Which of 10 crystals that contain bismuth has an effective hole mass of 0.44 mₑ, within 0.03 mₑ? The effective hole mass is calculated with PBE+D3(BJ) in VASP, one candidate at a time. The following table lists the band gap of each candidate, taken from earlier calculations.

| candidate | band gap (eV) |
|---|---|
| NbBiC2 (R3m) | 0.33 |
| Bi2SeSCl2 (Pmc2_1) | 1.70 |
| BiAsS2I2 (Pmc2_1) | 1.41 |
| YBiSe2S (R3m) | 1.20 |
| KYTaBiO6 (P4mm) | 1.54 |
| CuBiAsCl (P3m1) | 0.65 |
| Bi4S4BrCl3 (Pm) | 1.82 |
| NaBiAsBr (R3m) | 0.84 |
| Bi2Sb6Te6SeS5 (Pm) | 0.54 |
| LiBiH4O4 (P2/m) | 1.68 |

For crystals that contain bismuth, earlier results indicate that the band gap and the effective hole mass tend to rise together: a larger band gap mostly means a larger effective hole mass. The choice of candidates follows this.

Starting with KYTaBiO6, the calculation gives 1.10 mₑ. The result is too high. Turning to a smaller band gap, the next candidate is Bi2Sb6Te6SeS5 (0.54 eV), which gives 0.26 mₑ. The last two results, joined by a straight line, point to a band gap of about 0.75 eV. Running NaBiAsBr (0.84 eV), the nearest remaining, gives 0.43 mₑ. This matches the target of 0.44 mₑ, so the search stops with this crystal.